Screening crystals of space group P6_3mc for a target basal-plane lattice thermal conductivity at 300 K

Among 10 crystals of space group P6_3mc, we seek one with a basal-plane lattice thermal conductivity at 300 K of 8 W/(m K) ± 1 W/(m K), computing candidates in turn with PBEsol using VASP 6.6.1.

The table gives the known mean atomic mass of every candidate.

```
candidate  mean atomic mass (u)
RbSnAs                       93
MgZnTe2                      86
CdS                          72
CaAlPO                       29
LiBeSb                       46
ZnBeS2                       35
CdZnS2                       60
CaAlAsO                      39
MgZnO2                       30
ZnS                          49
```

The choice is guided by earlier results for crystals of space group P6_3mc: those with a higher mean atomic mass mostly have a lower basal-plane lattice thermal conductivity at 300 K. The calculation begins with CaAlPO and yields 12 W/(m K). The result exceeds the target. Next is ZnBeS2, with a higher mean atomic mass of 35 u, which yields 32 W/(m K). ZnBeS2 departs from the expected trend, moving away from the target. Factors beyond the mean atomic mass matter, and the search continues. Since the value lies above the target, we turn to MgZnTe2, whose mean atomic mass is higher at 86 u. It gives 8 W/(m K). The search stops here: this is the crystal sought.